# Finding the pressure that gives Cs2PbSe3 (C2/m) a chosen volume per atom

Using WC in SIESTA, we search for the pressure that gives Cs2PbSe3 (C2/m) a volume per atom of 33.341 Å³, within 0.400 Å³. At settings other than 0, 1.5, 3 and 6 GPa, no runs could be done.

Starting at 0 GPa gives a value of 39.394 Å³. Up to this point the value was too high. It is known that pressure lowers the volume per atom, so the search moved to 3 GPa and obtained 33.097 Å³. The run at 3 GPa gives 33.097 Å³, which meets the target of 33.341 Å³. In total, two runs were needed. An interpolation between the runs gives about 2.88 GPa as the setting for exactly 33.341 Å³.